**Finding the biaxial strain in the (010) plane at which SiGe3O8 (P2/m) reaches a given minimum direct gap**

Consider SiGe3O8 (P2/m). Calculations with PBE+D3(BJ) in VASP are used to find the biaxial strain in the (010) plane at which its minimum direct gap equals 1.923 eV, to within 0.010 eV. Before these calculations, the structures were relaxed with PBEsol, a different method. Runs are available only at 0, +0.8, +1.6 and +2.4 %, and no intermediate settings may be used.

We begin at 0 % and obtain 2.153 eV.

With the first setting taken from one end of the range, the value it gives is too high, and so the search can only continue in one direction. Moving on to +0.8 %, we obtain 2.065 eV.

If the last two results are joined by a straight line, the target falls at about +2.09 %. We calculate at +2.4 %, the available setting nearest to it, and get 1.920 eV.

Since this is close enough to the target of 1.923 eV, no further runs are needed.